A search was made for the biaxial strain in the (100) plane that brought the minimum direct gap of GeO2 (rutile) to 1.343 eV, within 0.020 eV, using calculations with PBEsol+D3(BJ) in GPAW. Structural relaxation had been carried out separately, with r2SCAN, prior to these calculations. Only the settings -1, 0, +1 and +2 % were accessible to the calculations.

The search began at -1 %, where the result was 1.834 eV. Because the opening run sat at an extreme of the range and its result exceeded the target, the search continued from the one side left open. Setting +1 % was tried next and yielded 1.481 eV.

From a linear estimate based on the last two runs, the target was expected at about +1.8 %. The next run, at +2 %, gave 1.343 eV. This met the target of 1.343 eV within the tolerance, and no further runs were made.